The task was to find the isotropic strain that brought the shortest interatomic distance of TiC (rock salt) to 2.258 Å, within 0.005 Å. Calculations were done with PBEsol in the unnamed plane-wave code. Runs were possible only at 0, +1.67, +4.47 and +5.07 %.

A first run at 0 % gave 2.147 Å. So far the value had been too low. As stretching the lattice lengthens the bonds, the search continued at +1.67 %, where the result was 2.183 Å. From a straight line through the last two points, the target lay at about +5.15 %. The run at +5.07 %, the nearest setting, gave 2.256 Å. This met the target of 2.258 Å within the tolerance after three runs in total.